### Target lattice parameter a of La2TeO2 (I4/mmm): scan over share of O replaced by S

At which share of O replaced by S does the lattice parameter a of La2TeO2 (I4/mmm) come to 4.4995 Å, within 0.0100 Å? Runs with PBEsol in VASP were made to find out. Runs were possible only at the following settings: 0, 25, 50, 75 and 100 %.

At 100 %, the first run gave 4.5338 Å.

After the first run at an extreme setting gave a value that was too high, the search was limited to settings on one side. The result for 50 % was 4.3348 Å.

With the target between the values at 50 % and 100 %, the next run was placed at 75 %. It gave 4.4712 Å.

The search stopped here with no setting inside the tolerance. The target, 4.4995 Å, lay between the results of the adjacent settings 75 % and 100 %, and neither was within the tolerance. Of the two, 75 % was closer, with 4.4712 Å. A straight line between the results met the target at about 86 %.